# A search of crystals that contain carbon for a given minimum direct gap

Among 12 crystals that contain carbon, one with a minimum direct gap of 0.596 eV, within 0.100 eV, is sought. Calculations use TPSS in VASP, one candidate per run.

Known mean atomic mass for all candidates is listed below.

| candidate | mean atomic mass (u) |
|---|---|
| TiSiC2 (R3m) | 25 |
| GeC (R3m) | 42 |
| K2PtC2 (P-3m1) | 59 |
| SnC (R3m) | 65 |
| SiC (P6_3mc) | 20 |
| SiC (zinc blende) | 20 |
| CO2 (Fd-3m) | 15 |
| Rb2PtC2 (P-3m1) | 78 |
| Al4CO4 (Cmc2_1) | 20 |
| SiC (R3m) | 20 |
| SrC2 (I4/mmm) | 37 |
| HfSiC2 (P6_3mc) | 58 |

Among crystals that contain carbon, a higher mean atomic mass has mostly gone with a smaller minimum direct gap in earlier results. The search uses this to choose candidates. Candidate one, SiC (P6_3mc), yields 3.080 eV. The result is above target. Next is HfSiC2, with a higher mean atomic mass of 58 u, giving 1.068 eV. Linear estimate: mean atomic mass near 67 u. The nearest remaining candidate, SnC at 65 u, gives 0.575 eV. The target is met within the tolerance, and this crystal ends the search.